Here we search for the biaxial strain in the (001) plane that gives WMo3Se4S4 (Pm) a band gap of 1.267 eV, within 0.006 eV. Each run is a calculation with HSE06@PBE in GPAW 26.7.0. A different method, PBE+D3(BJ), was used earlier to relax the crystal structures. For this question, the runs are limited to -3, -2, -1 and 0 %. Other settings cannot be computed here.

Our first run is at 0 %. It gives 1.184 eV. Here is what we know so far: the first run used the end of the range, and its value is too low. The remaining settings all lie on one side of it. Trying −1 % next, we get 1.224 eV.

The linear estimate from the last two runs is about −2.1 %. The closest setting we can use is −2 %, which gives 1.264 eV. This result is within the tolerance, and we are done after three runs.